### Zr3HfO8 (I-42m): reaching a target strain normal to the plane by varying the biaxial strain in the (110) plane

The aim is a strain normal to the plane of 0.655 % for Zr3HfO8 (I-42m), within 0.100 %, by changing the biaxial strain in the (110) plane. Each setting was calculated with PBE, using VASP. One thing to be aware of is that the setting cannot be varied freely. Runs are possible at -1.6, -0.8, +0.8 and +1.6 % and at no other values.

A first run at −1.6 % gives 1.269 %.

The current result is too high, and a crystal that is stretched in a plane usually gets thinner across it. Putting those two together, the next setting to try was +0.8 %. It gave −0.687 %.

From the last two runs, a linear estimate gives about −0.85 %. Taking the nearest available setting, −0.8 %, the result is 0.616 %.

This is close enough to the target of 0.655 %, and the search ends after three runs.